Searching among crystals that contain cobalt for a crystal with a chosen maximum lasting d-shell moment

Target for this search: a maximum lasting d-shell moment of 1.909 μB, within 0.100 μB, among 12 crystals that contain cobalt. Candidates are calculated in turn with PBEsol+DMFT in w2dynamics. Relaxation of the structures had been done with r2SCAN before this step. The DMFT results are for the paramagnetic state at 600 K.

Each candidate's maximum instantaneous d-shell moment, taken from earlier calculations, appears in the following table.

\begin{tabular}{lr}
\hline
candidate & max. instantaneous moment of a d shell (μB) \\
\hline
Ti2Co3Pt3 (R-3m) & 1.6 \\
MnCrCo2Ge2 (P-3m1) & 3.4 \\
CoW (P4/mmm) & 1.5 \\
Co2B (Fddd) & 1.5 \\
Mn4Co8Pb3Sb (Pm-3m) & 3.8 \\
HfAlCo2 (P4/mmm) & 1.4 \\
TiCoSiGe (Pmn2\_1) & 1.6 \\
LaFeCo (Imma) & 2.4 \\
MnCo (CsCl type) & 3.5 \\
CoPt7 (Fm-3m) & 2.0 \\
CoMo (CsCl type) & 1.8 \\
CoNiSi2 (Pmc2\_1) & 1.3 \\
\hline
\end{tabular}

Among crystals that contain cobalt, a larger maximum instantaneous d-shell moment has mostly gone with a larger maximum lasting d-shell moment in earlier results, and the choice here follows this. Starting with CoMo, the calculation gives 1.021 μB. Too low. Next is LaFeCo, whose maximum instantaneous d-shell moment of 2.4 μB is larger, with a result of 1.964 μB. Being within the tolerance, this crystal concludes the search.